This search goes through 10 crystals of space group Cm, one at a time, until one shows an effective hole mass of 1.45 mₑ within 0.05 mₑ. Method: PBE in the unnamed code. Known band gap of the candidates, taken from earlier calculations:

| candidate | band gap (eV) |
|---|---|
| Zn3Cd2PbSe6 | 1.2 |
| MgZn4HgSe2S4 | 1.0 |
| Si2GeSn3C6 | 1.1 |
| In4BrCl3 | 1.4 |
| Mg6Al3GaO12 | 3.3 |
| Mg3Zn2HgSe2S4 | 1.3 |
| ScAlIn4N6 | 0.7 |
| Al2Ga4As3P3 | 1.1 |
| Zn3CdTe2SeS | 0.7 |
| MgZn5Al3GaO12 | 1.7 |

In crystals of space group Cm, band gap is a useful guide, since earlier results mostly pair a larger band gap with a larger effective hole mass.

Al2Ga4As3P3 is calculated first and gives 0.21 mₑ. That is below the target, so the next candidate should have a larger band gap: MgZn5Al3GaO12, whose band gap is 1.7 eV. It gives 1.42 mₑ. With 1.42 mₑ for MgZn5Al3GaO12, the search ends after two runs.